## Which of the crystals of space group Amm2 that contain sulfur has the wanted band gap

Here is a search problem. Which of these 12 crystals of space group Amm2 that contain sulfur has a band gap of 0.853 eV to within 0.080 eV? We answer it with GPAW at the r2SCAN level, one candidate after another. Earlier calculations give the volume per atom for each candidate, as listed here.

| candidate | volume per atom (Å³) |
|---|---|
| Li5PS4Cl2 | 18.677 |
| ZnCd3TeSe2S | 27.687 |
| ZnHg3TeSe2S | 28.362 |
| Mg2Zn2TeS3 | 23.319 |
| ZnCd3Se3S | 26.230 |
| Zn4TeS3 | 21.547 |
| Ga2In6Te7S | 30.996 |
| SnPbSeS | 26.931 |
| Mg3ZnTeSe2S | 26.106 |
| Mg4TeS3 | 25.193 |
| AlGaIn6S8 | 25.611 |
| ZnCd3Te3S | 30.723 |

To choose the next candidate, we use a trend from earlier results for crystals of space group Amm2 that contain sulfur: where the volume per atom is larger, the band gap is mostly smaller.

We start with Mg2Zn2TeS3, which gives 1.579 eV.

Too high a result points to a larger volume per atom, and ZnCd3Se3S, at 26.230 Å³, is calculated next, yielding 1.014 eV.

Drawing a straight line through the last two points, we expect the target near a volume per atom of 27.060 Å³. The closest candidate left is SnPbSeS, at 26.931 Å³. Its result is 0.854 eV.

That matches the target of 0.853 eV, so the search ends with this crystal.